Searching crystals of four elements for a chosen effective hole mass

The question: which of 9 crystals of four elements has an effective hole mass of 1.67 mₑ, within 0.05 mₑ? The effective hole mass is calculated with PBE+SOC in GPAW, for one candidate at a time. The geometries come from an earlier relaxation with PBEsol.

We start from known values. Earlier calculations give the band gap listed here for each candidate.

```
candidate    structure  band gap (eV)
AlGaInN3          P3m1           1.48
TaAg3Te2Se2       Cmm2           1.19
Al4SbAs2P        P-42m           0.52
Li3TaTe2Se2       Cmm2           1.85
TaAu3Te2Se2       Cmm2           0.68
GaInAsP          P-4m2           0.38
AlGa2BN4         P-42m           2.99
ScAlGa2N4        P-42m           2.62
LaAlInN3          P3m1           0.59
```

Earlier work on crystals of four elements helps here. In those crystals, the effective hole mass mostly rises as the band gap rises. So we pick candidates accordingly.

Our first choice is LaAlInN3. The calculation gives 0.67 mₑ.

That is too low. So we pick a crystal with a larger band gap: ScAlGa2N4, whose band gap is 2.62 eV. It gives 1.65 mₑ.

This crystal meets the target of 1.67 mₑ. The search is complete.